Density among crystals of space group R-3m that contain silicon

The question was which of 10 crystals of space group R-3m that contain silicon had a density of 5.01 g/cm³, within 0.10 g/cm³. The density was calculated for one candidate at a time with PBE in VASP 6.6.1.

For all candidates, the mean atomic mass was known beforehand:

| candidate | mean atomic mass (u) |
|---|---|
| ScSi | 36.5 |
| Mg5SiN2 | 22.2 |
| HfWSi3 | 89.3 |
| HfSi3O2 | 49.1 |
| MgSiC2 | 19.1 |
| Si2Br | 45.4 |
| SiGe3 | 61.5 |
| Al3Si2N3 | 22.4 |
| Al3Si2F | 26.0 |
| Cd2Si3 | 61.8 |

For crystals of space group R-3m that contain silicon, earlier results indicated that the density was mostly higher where the mean atomic mass was higher. This rule guided the search. The search began with Si2Br, which gave 2.96 g/cm³. To raise the value, Cd2Si3 was calculated next, its mean atomic mass being 61.8 u and thus higher. The result was 4.96 g/cm³. As this crystal met the target of 5.01 g/cm³, it was taken as the result of the search.